For AlP (zinc blende), which pressure brings the mean nearest-neighbour distance to 2.351 Å, within 0.003 Å? Each trial is an rSCAN calculation in VASP 6.6.1. The available settings are 0, 2, 4, 6 and 8 GPa. There are no runs at any other setting.

The first calculation, at 0 GPa, yields 2.368 Å. We know that pressure usually brings the atoms closer together. With the current value too high, that points to 4 GPa, and the run there gives 2.336 Å.

A linear estimate from the last two runs gives about 2.1 GPa. The closest available setting is 2 GPa, and it gives 2.351 Å. This lies within the tolerance of the target, and the search is done.